Which of 10 crystals that contain oxygen has a density of 5.17 g/cm³, to within 0.10 g/cm³? We calculate the density with optB88-vdW in SIESTA, one candidate at a time. The table below lists the mean atomic mass of each candidate, which is already known.

| candidate | structure | mean atomic mass (u) |
|---|---|---|
| ZrO2 | P4_2/mnm | 41.07 |
| Na2TaNbO6 | P4/mmm | 41.58 |
| TaNbO5 | I4mm | 50.55 |
| SrLiZrNbO6 | F-43m | 37.47 |
| La2ScInO6 | R3 | 53.36 |
| GePbCO | P3m1 | 76.96 |
| Mg2Cu3O5 | Imm2 | 31.92 |
| Sc2TiGeO6 | R3 | 30.64 |
| CaZnO2 | I4_1/amd | 34.36 |
| Ba3TaRhO7 | I4mm | 67.32 |

Earlier results for crystals that contain oxygen show that those with a higher mean atomic mass mostly have a higher density. We use this to guide the choice.

Starting with Na2TaNbO6, we obtain 5.52 g/cm³. The value lies above the target. Moving to a lower mean atomic mass, we calculate CaZnO2, whose mean atomic mass is 34.36 u, and get 4.77 g/cm³. By a straight-line estimate, we want a mean atomic mass of about 38.21 u. The remaining candidate closest to this is SrLiZrNbO6, at 37.47 u, and it gives 4.62 g/cm³. The result for SrLiZrNbO6 moved away from the target, against the rule of thumb, so the mean atomic mass is not all that counts. We continue the search. Since we are below the target, we choose a crystal with a higher mean atomic mass. ZrO2, at 41.07 u, gives 5.22 g/cm³. This is the crystal we were looking for, and the search ends here after four runs.